This search goes through 11 crystals of three elements to find one whose mean nearest-neighbour distance is 2.710 Å, within 0.020 Å. Candidates are run one at a time with revPBE+D3(BJ) in Quantum ESPRESSO 7.5.

For every candidate, the mean atomic mass is known beforehand and given below.

```
candidate                  mean atomic mass (u)
GaB3P4 (P-43m)                            28.26
BeHgS2 (R3m)                              68.43
Hg2TeSe (P-4m2)                          151.94
InAgO2 (R-3m)                             63.67
LaTlO3 (cubic perovskite)                 78.26
Ga4PN3 (P-43m)                            43.99
Hg2SeS (P3m1)                            128.05
InAlN2 (R3m)                              42.45
Ga3AsN4 (P3m1)                            42.51
Mg2SeS (P3m1)                             39.91
GaInN2 (P3m1)                             53.14
```

For crystals of three elements, earlier results suggest that the mean nearest-neighbour distance is mostly larger when the mean atomic mass is higher. The choice of candidates follows this trend.

The first candidate is GaInN2, and its mean nearest-neighbour distance comes out as 1.998 Å. That is too low, so the next candidate has a higher mean atomic mass: Hg2TeSe, with 151.94 u. It gives 2.718 Å. Its result is within the tolerance, so the search stops here with this crystal as the answer.